Data on LuYTa2O8 (P2): pressure and the resulting volume per atom

At which pressure does the volume per atom of LuYTa2O8 (P2) come to 11.603 Å³, within 0.020 Å³? Calculations with PBEsol in VASP 6.6.1 are used to answer this. Calculations are available only at the following settings: 0, 1.5, 3 and 4.5 GPa.

The first run, at 0 GPa, gives 11.830 Å³. As the result to date is too high, and because pressure lowers the volume per atom, the search moves to 1.5 GPa. This gives 11.713 Å³. The last two runs, joined by a straight line, point to about 2.9 GPa. The nearest setting that can be used is 3 GPa, giving 11.604 Å³. That is close enough to 11.603 Å³, and no further runs are made. In total three runs were needed.